## Finding the biaxial strain in the (001) plane that gives Zr3HfO8 (Pmm2) a chosen mean nearest-neighbour distance

Our target is a mean nearest-neighbour distance of 2.066 Å for Zr3HfO8 (Pmm2), with a tolerance of 0.001 Å. The setting we vary is the biaxial strain in the (001) plane, and each run uses PET-MAD-S 1.6 in UPET. Calculations are available only at the following settings: 0, +1, +2 and +3 %.

At +1 %, the first calculation gives 2.076 Å.

The current value is too high. Since stretching a crystal usually moves its atoms apart, the next setting has to lie on the side that corrects this, which is 0 %. It gives 2.066 Å. With that, the target is reached within the tolerance and the workflow stops.